Calculations with r2SCAN in the unnamed code were used to find the share of P replaced by As at which ZrP2S6 (P4_2/m) has a density of 2.87 g/cm³, within 0.01 g/cm³. The settings at which runs are possible are limited to 0, 25, 50, 75 and 100 %.

A value of 2.81 g/cm³ was obtained from the first run, at 75 %. Too low a value was obtained, and one run does not show which way to go. A second run at 25 % gave 2.68 g/cm³.

A linear estimate from the last two runs puts the target at about 98 %, so the nearest setting available, 100 %, was used next. It gave 2.87 g/cm³. The tolerance is met by this value, so the search was concluded.

The table below gives every run mentioned above, in the sequence in which it was carried out.

```
share replaced (%)	density (g/cm³)
75	2.81
25	2.68
100	2.87
```